We ask what biaxial strain in the (0001) plane brings the strain normal to the plane of GaInTeSe (R3m) to -0.69 %, allowing a deviation of 0.10 %. The answer is sought through calculations with PET-OMat-S+D3(BJ) in UPET. It should be kept in mind that the available settings are restricted to -2.4, -1.2, +1.2 and +2.4 %, and no calculation can be performed between or beyond them.

We begin at +2.4 %, where the calculation gives -1.45 %. It is known that a crystal that is stretched in a plane usually gets thinner across it. With the current value too low, this fixes the side on which the search must continue, and the run with -1.2 % returned 0.72 %. A straight line through the last two runs reaches the target at about +1.1 %. The nearest available setting is +1.2 %, which gives -0.70 %. That meets the target. The setting sought is +1.2 %, with a result of -0.70 %, found in three runs.